### Which pressure gives SiTeO4 (Cmmm) the mean nearest-neighbour distance I want

I wanted the pressure at which SiTeO4 (Cmmm) has a mean nearest-neighbour distance of 1.8581 Å, to within 0.0030 Å. To find it, I ran PBE in GPAW. I have 0, 10, 15 and 20 GPa to choose from when setting up runs, and nothing in between.

Starting at 0 GPa, I get 1.8851 Å. The result so far is too high. Since pressure usually brings the atoms closer together, I moved to 10 GPa, which gives 1.8574 Å. That is close enough to 1.8581 Å, so I ended the search here.